### Which of the crystals of space group P-43m that contain nitrogen has the desired minimum direct gap

This section searches 8 crystals of space group P-43m that contain nitrogen for one with a minimum direct gap of 1.61 eV, to within 0.10 eV. Candidates are calculated one at a time with HSE06 in the unnamed code. The mean nearest-neighbour distance of each candidate, known from earlier calculations, is listed in the table below.

<table>
<tr><th>candidate</th><th>mean nearest-neighbour distance (Å)</th></tr>
<tr><td>CuBC4N4</td><td>1.2734</td></tr>
<tr><td>ScAl3N4</td><td>1.9314</td></tr>
<tr><td>ScGa3N4</td><td>1.9783</td></tr>
<tr><td>AlIn3N4</td><td>2.0062</td></tr>
<tr><td>In3BN4</td><td>1.8326</td></tr>
<tr><td>ScIn3N4</td><td>2.1215</td></tr>
<tr><td>GaIn3N4</td><td>2.0432</td></tr>
<tr><td>ScB3N4</td><td>1.6875</td></tr>
</table>

Among crystals of space group P-43m that contain nitrogen, earlier results show that those with a larger mean nearest-neighbour distance mostly have a smaller minimum direct gap. This trend guided the choice of candidates.

The search begins with GaIn3N4, for which the calculation gives 0.97 eV. With the result too low, ScAl3N4 is chosen next for its smaller mean nearest-neighbour distance of 1.9314 Å. It gives 4.89 eV. The last two results define a straight line that reaches the target at a mean nearest-neighbour distance of about 2.0249 Å. Of the candidates not yet calculated, AlIn3N4 (2.0062 Å) is closest, and its result is 1.57 eV. With this result the search is complete: this crystal is the one that was looked for, and it took three runs to find it.